**Volume per atom among crystals of space group C2/m**

The question addressed here is which of 12 crystals of space group C2/m has a volume per atom of 14.26 Å³, within 0.50 Å³. The volume per atom is calculated for one candidate at a time with PBE in SIESTA. The mean atomic mass of each candidate is already known and is listed in the following table.

\begin{tabular}{lr}
\hline
candidate & mean atomic mass (u) \\
\hline
TaNbRe2 & 161.6 \\
Zr5Hf2N7 & 65.1 \\
TiNbRe2 & 128.3 \\
Hf4ZnAl6Ag & 87.4 \\
Na2IrO3 & 47.7 \\
CoAu2Rh & 138.9 \\
Li3GaIn2O6 & 34.7 \\
Hg2P3 & 98.8 \\
CuAu2Sn3 & 135.6 \\
Li5NbO5 & 18.9 \\
WAs2 & 111.2 \\
Sc5AlN6 & 28.0 \\
\hline
\end{tabular}

In crystals of space group C2/m, a higher mean atomic mass has usually been associated with a larger volume per atom. This observation, limited to crystals of space group C2/m, guides the order in which candidates are examined.

The search begins with WAs2, for which the calculation gives 17.64 Å³. This result is too high, so a crystal with a lower mean atomic mass is taken next: Zr5Hf2N7, whose mean atomic mass is 65.1 u. It gives 12.09 Å³. A linear estimate based on the last two calculations gives a mean atomic mass of approximately 83.1 u. The search continues with Hf4ZnAl6Ag, whose mean atomic mass of 87.4 u is the nearest available, and obtains 17.42 Å³. The search ended without a match. The results obtained and the rule that guided the search indicate that the sought crystal would have a mean atomic mass between 65.1 u and 87.4 u, yet none of the remaining candidates falls within that range. The closest result was that of Zr5Hf2N7, at 12.09 Å³.